The Fermi velocity of Ti2Ag (I4/mmm) is to be brought to 3.45 ×10⁵ m/s, within 0.03 ×10⁵ m/s. The required biaxial strain in the (001) plane is found by runs with rev-vdW-DF2, done in CP2K. Available settings: -1, 0, +1 and +2 %. No other settings can be run.

The first run is made at -1 %. It gives 3.08 ×10⁵ m/s.

Too low a value was returned by the first run. That run had been made at an extreme setting. For this reason the remaining candidates all lie on one side, and +1 % is taken next. The result is 3.44 ×10⁵ m/s.

This is within the tolerance, and the search ends.